Here we're looking for the biaxial strain in the (10-10) plane that gives Al2AsP (P3m1) a density of 2.971 g/cm³, within 0.009 g/cm³. The calculations are done with PBE+D3 in CP2K. We can only run it at -1.5, 0, +1.5 and +3 %, so those are the settings to pick from.

The first run, at 0 %, gives 3.033 g/cm³. We know that stretching a crystal usually lowers its density. With the current value too high, the sensible next step is +1.5 %, and that gives 2.970 g/cm³. That's within the tolerance of the target, so we can stop here. To hit 2.971 g/cm³ exactly, interpolation between the runs suggests about +1.48 %.